### Looking through crystals of space group Cm for a target band gap

Among 12 crystals of space group Cm, one with a band gap of 0.7 eV, within 0.1 eV, is wanted. The calculations are done with PBEsol in ABINIT, candidate by candidate.

The table below lists the mean atomic mass of each candidate, which is already known.

```
candidate    mean atomic mass (u)
Sn2Sb2Te4Se                   119
Li3AlGa2O6                     24
TaNbCN                         75
In3CuSn                       105
AlGaSbP                        62
Ga3SbAsP                       73
In6AsP5                        77
AlGa2N3                        35
Mg3ZnSe4                       57
Tl2Bi2Te3Se                   161
GaSb2N3                        59
GaIn4Sb3AsP                   100
```

Among crystals of space group Cm, earlier results suggest that the band gap is mostly smaller when the mean atomic mass is higher. The search makes use of this trend.

1. For Sn2Sb2Te4Se, the first candidate, the calculated band gap is 0.0 eV.
2. The value falls short of the target, so we go to a lower mean atomic mass. For In6AsP5 (mean atomic mass 77 u), the result is 0.4 eV.
3. Since the result is below the target, we look for a lower mean atomic mass. GaSb2N3, at 59 u, gives 0.7 eV.

This result meets the tolerance, so this crystal is the one we wanted.